Here the task is to pick, out of 8 crystals that contain carbon, one whose density is 5.9 g/cm³, within 0.2 g/cm³. Each candidate is run separately with PBE in VASP.

The table lists the known mean atomic mass for each candidate.

```
candidate           mean atomic mass (u)
Nb2CN (R-3m)                       52.96
Na4ZrCO6 (C2)                      24.27
Cd3Si3B2C2 (P-6m2)                 46.71
Ta5C2N3 (R-3m)                     97.08
NbVSiC (R3m)                       45.99
Ge2Pb5C3 (P3m1)                   121.73
Nb4CN3 (Pm-3m)                     53.21
K4PbTeC (R3m)                      71.89
```

To pick the next candidate, it helps that earlier results for crystals that contain carbon show the density mostly rising with the mean atomic mass: a higher mean atomic mass tends to mean a higher density.

For Nb2CN, the first candidate, the calculation gives 7.9 g/cm³.

With the last result too high, NbVSiC follows (mean atomic mass 45.99 u, which is lower), and it gives 5.9 g/cm³.

It falls within the tolerance, so the crystal has been found.